For Si7Sn (R3m), the biaxial strain in the (0001) plane is sought that yields an in-plane stress of 3.5 GPa, with a tolerance of 0.3 GPa. Answers are obtained from PBE calculations carried out with VASP. The available runs are restricted to settings of -2, -1, +1 and +2 %.

We begin at −1 %, which gives −1.7 GPa. The value obtained so far is too low. Since more stretching needs more tensile stress, the next run used +2 %, which gave 3.3 GPa. This value lies within the tolerance, and the search therefore ends after two runs.